**Which share of Sn replaced by Ge gives Sn2SeS3 (C2) the volume per atom we want**

So for Sn2SeS3 (C2), we're looking for the share of Sn replaced by Ge where the volume per atom comes out at 26.49 Å³, within 0.20 Å³. The runs are PBEsol, done in the unnamed code. The choices are 0, 25, 50, 75 and 100 %. Those are the only settings we can run.

We start at 25 %. That gives 27.54 Å³. The value is too high. To see which way it moves, we need a second run. At 75 % it's 25.46 Å³. Put a straight line through those two points. The target sits at roughly 50 %. We run 50 %, the nearest setting, and get 26.43 Å³. That is within the tolerance. We stop here.